At which share of Pb replaced by Hg does the formation energy of SnPb3S4 (Cmmm) reach -0.2816 eV/atom, within 0.0200 eV/atom? This is determined by calculations with PBEsol in VASP. No settings other than 0, 33.3, 66.7 and 100 % can be run.

At 33.3 %, -0.3846 eV/atom is obtained.

Result too low. A second setting, 100 %, is tested to fix the direction. It gives -0.1941 eV/atom.

The linear estimate is about 69 %. Nearest setting: 66.7 %. Result: -0.2808 eV/atom.

This falls within the tolerance, so no further settings were tried.